### Screening crystals of the CsCl type for a target maximum zone-centre phonon frequency without LO shift

Which of 12 crystals of the CsCl type has a maximum zone-centre phonon frequency without LO shift of 244 cm⁻¹ within 7 cm⁻¹? The maximum zone-centre phonon frequency without LO shift is calculated with r2SCAN in VASP 6.6.1, one candidate at a time.

The bulk modulus of each candidate, known from earlier calculations, is listed below.

| candidate | bulk modulus (GPa) |
|---|---|
| TiCo | 160.64 |
| AlRh | 216.03 |
| ThP | 109.86 |
| LaHg | 55.07 |
| NbCu | 179.58 |
| TiFe | 205.04 |
| TiMo | 181.34 |
| VCr | 239.62 |
| ScCd | 73.65 |
| ZrRh | 175.42 |
| MgTi | 74.07 |
| FeSi | 269.08 |

Since earlier results for crystals of the CsCl type show that a higher bulk modulus mostly goes with a higher maximum zone-centre phonon frequency without LO shift, the choice follows this trend.

The first candidate, VCr, gives 323 cm⁻¹. Since the result is too high, we turn to a lower bulk modulus and take ZrRh (175.42 GPa). It gives 160 cm⁻¹. A linear estimate from the last two results places the target at a bulk modulus of about 208.50 GPa. The closest remaining candidate is TiFe, at 205.04 GPa, which gives 260 cm⁻¹. This is too high, so a crystal with a lower bulk modulus follows: TiMo (181.34 GPa), which gives 245 cm⁻¹. It is thus the crystal sought, identified after four runs.